For AlGa3InP5 (R3m), the biaxial strain in the (0001) plane that gives a maximum zone-centre phonon frequency without LO shift of 448.73 cm⁻¹ within 0.60 cm⁻¹ is determined with PBEsol, using the unnamed plane-wave code. Runs are restricted to 0, +0.75, +1.5 and +2.25 %.

The search is started at 0 %, where 450.48 cm⁻¹ is obtained.
The first run was made at one end of the available settings, and its value was too high. Only settings on one side remain, so +0.75 % was run next. It gave 447.33 cm⁻¹.
448.73 cm⁻¹ is bracketed by the results for 0 % and +0.75 %, two neighbouring settings, but neither result is within the tolerance, so no setting is found. The nearest result, 447.33 cm⁻¹, was obtained for +0.75 %. Interpolation along a straight line between the two gives about +0.42 %.